In this part I wanted to find out at which biaxial strain in the (0001) plane the band gap of BaMnO3 (R3m) reaches 2.19 eV, within 0.01 eV. To answer this I ran calculations with r2SCAN in VASP. Runs were possible only at 0, +1.5, +3 and +4.5 %, so I had to choose from these values.

For a starting point I chose 0 %. This gave 2.22 eV. Since I had started at one end of the range and the result was too high, I could only move in one direction. I chose +3 % next, and it gave 2.16 eV.

Using the last two runs for a linear estimate, I expected the target at roughly +1.5 %. At +1.5 %, the closest setting I had, the result was 2.20 eV. That is close enough to the target of 2.19 eV, and the search ended after three runs.